**Tuning the film height of PbI2 (single layer) by biaxial strain in its plane**

For PbI2 (single layer), we look for the biaxial strain in its plane that gives a film height of 3.75 Å, accepting a deviation of 0.01 Å. The runs are done with UPET at the PET-OMat-S level. In this protocol, the allowed settings are fixed to -1, -0.5, 0, +0.5 and +1 %. Intermediate settings cannot be run.

The first run, at 0 %, gives 3.73 Å. Too low. To learn the direction, we make a second run at +1 %, which yields 3.67 Å. The last two runs, joined by a straight line, point to roughly -0.33 %. At -0.5 %, the nearest setting available, the result is 3.75 Å. The result is within the tolerance, which completes the search. In total we made three runs.

The table below lists every run described above, in the order in which it was made.

| strain (%) | height (Å) |
|---|---|
| 0 | 3.73 |
| 1 | 3.67 |
| -0.5 | 3.75 |